For Ni2SiGe (Pmc2_1), we look for the share of Ni replaced by Pd giving a density of 6.99 g/cm³, accepting results within 0.06 g/cm³. The calculations use PET-OMat-S in UPET 0.3.1. Runs are possible at 0, 25, 50, 75 and 100 % and at no other setting.

A first calculation at 75 % returns 7.94 g/cm³. The result exceeds the target. To establish the direction, a further run is made at 25 %, returning 7.36 g/cm³. Since the value has moved towards the target but not reached it, 0 % is tried next, with a result of 7.03 g/cm³. This meets the target of 6.99 g/cm³ within the tolerance, which concludes the search.

A complete list of the runs, in chronological order, is given below.

| share replaced (%) | density (g/cm³) |
|---|---|
| 75 | 7.94 |
| 25 | 7.36 |
| 0 | 7.03 |